I looked for the strain along [110] under uniaxial stress at which the volume per atom of SrB6 (Pm-3m) hits 10.428 Å³ (tolerance 0.006 Å³), using r2SCAN in VASP. Runs are only available at -2.25, -1.5, -0.75 and 0 %.

At 0 % the result is 10.512 Å³. Since stretching a crystal usually gives it more volume and the value so far is too high, −0.75 % is the next setting to try. It gives 10.471 Å³. Drawing a straight line through the last two results gives about −1.54 %. At −1.5 %, the closest setting, the result is 10.431 Å³. That is close enough, so the search stops after three runs.